Calculations with r2SCAN in VASP were used to determine the pressure at which the lattice parameter c of HfTiVN3 (P3m1) reaches 7.2730 Å, within 0.0050 Å. No settings other than 0, 4, 8 and 16 GPa were considered in the calculations.

At 0 GPa, the first run yields 7.3262 Å.

The next run used 8 GPa, which gave 7.2740 Å. This setting was chosen on the side indicated by physics, since pressure usually shortens the lattice parameters and the preceding value was too high.

The deviation from the target is within the tolerance. The search was therefore closed.